**Biaxial strain in the (010) plane required for a given maximum atomic spin moment in Ti3Cr2N5 (C2/m)**

For Ti3Cr2N5 (C2/m), the biaxial strain in the (010) plane is varied until the maximum atomic spin moment comes to 2.150 μB within 0.007 μB. Method: PBEsol, program: VASP. Runs are possible only at the following settings: -0.8, 0, +0.8 and +1.6 %.

A first run at 0 % gives 2.066 μB.

The value is below the target. A second run at +1.6 % is made to find the direction and gives 2.153 μB.

This is within the tolerance, and the search ends.